A search among films with (11-20) faces that contain arsenic for a given ionisation energy

Which of 11 films with (11-20) faces that contain arsenic reaches an ionisation energy of 5.2 eV, within 0.1 eV? Each candidate is calculated in turn with r2SCAN in VASP 6.6.1. The following table gives, for each candidate, the mean nearest-neighbour distance obtained in earlier calculations.

```
candidate          crystal structure    film  mean nearest-neighbour distance (Å)
GaInAsN(11-20)                  P3m1   3.8 Å                                2.031
CaAgAs(11-20)               P6_3/mmc   8.8 Å                                2.694
AlInAs2(11-20)                  P3m1   6.2 Å                                2.485
Ga5Sb2As2P(11-20)                R3m   6.2 Å                                2.474
KAsF6(11-20)                     R-3  11.1 Å                                1.876
In3AsPN(11-20)                  P3m1   4.0 Å                                2.303
AlGaSbAs(11-20)                 P3m1   8.4 Å                                2.480
Al3AsPN(11-20)                  P3m1   7.3 Å                                2.100
PdAs2O6(11-20)                 P-31m   4.9 Å                                1.777
Tl3AsSe3(11-20)                  R3m   4.9 Å                                2.659
SrAgAs(11-20)               P6_3/mmc   4.4 Å                                2.758
```

Earlier results for films with (11-20) faces that contain arsenic show that those with a larger mean nearest-neighbour distance mostly have a lower ionisation energy. The choice of candidate follows this rule.

Starting with SrAgAs(11-20), the result is 3.8 eV. The result is too low, which points to a smaller mean nearest-neighbour distance. The next candidate is therefore AlGaSbAs(11-20), with a mean nearest-neighbour distance of 2.480 Å, and it gives 5.2 eV. With this value inside the tolerance, the search is complete after two runs.